In this exercise, the pressure is varied until the minimum direct gap of HfAl2PbO6 (I-42m) lies within 0.01 eV of 3.20 eV. The minimum direct gap is calculated with PBEsol in SIESTA. The settings that can be run are 0, 5, 10 and 20 GPa, and nothing in between.

Starting at 0 GPa, the result is 3.28 eV. Since the starting setting was an extreme one and its result came out too high, the search can only move in one direction. Trying 10 GPa gives 3.14 eV.

Drawing a straight line through the last two results gives an estimate of about 5.7 GPa. We run at 5 GPa, the nearest available setting, and get 3.21 eV. Since this is within the tolerance, no further runs are needed. In total the search took three runs.